Which biaxial strain in the (0001) plane gives Al3GaO6 (R-3) a band gap of 5.060 eV? We accept results within 0.030 eV. The calculations use Quantum ESPRESSO 7.5 with PBEsol. The available settings are -2, -1, 0, +1 and +2 %. Runs at any other setting are not possible.

We begin with 0 % and obtain 4.823 eV. This is too low. One run does not show which way to go, so we try -2 %. It gives 5.116 eV. Since the target falls between the results at -2 % and 0 %, we go to -1 %. There we obtain 4.983 eV. We end with the pair -2 % and -1 %. They are neighbours, and their results lie on either side of 5.060 eV. Neither is within the tolerance. The closer one is -2 %, at 5.116 eV. Along a straight line between the two results, the target would be reached at about -1.6 %.